Which strain along [11-20] under uniaxial stress brings the band gap of WMo3Se2S6 (P-6m2) to 0.66 eV, within 0.01 eV? PBE+D3(BJ) calculations in VASP give the answer. We can run at 0, +0.75, +1.5 and +2.25 % only.

A first run at 0 % yields 0.77 eV.
Because the first run already sits at the end of the available range and its result is too high, the search continues on the one remaining side with +0.75 %, which yields 0.76 eV.
The step helped but was too small, so +1.5 % is tried next and gives 0.72 eV.
The linear estimate from the last two runs is about +2.62 %, so the next run is at +2.25 %, the nearest setting: 0.66 eV.
This is within tolerance of the target, so the search ends.